For CdSiAs2 (I-42d) we search for the shear strain between [110] and [001] that gives a minimum direct gap of 0.618 eV within 0.008 eV. Each run is a PBEsol+D3 calculation in SIESTA 5.4.2. Only 0, +1.5, +3 and +4.5 % are available as settings for a run.

We start at 0 % and get 0.773 eV.

With the first run at an end of the range and its value too high, there is just one side left to search. Next in line is +3 %, giving 0.697 eV.

We moved in the right direction, just not far enough. The next run is at +4.5 %, further on, and gives 0.618 eV.

That meets the target of 0.618 eV within the tolerance, so no further runs are needed.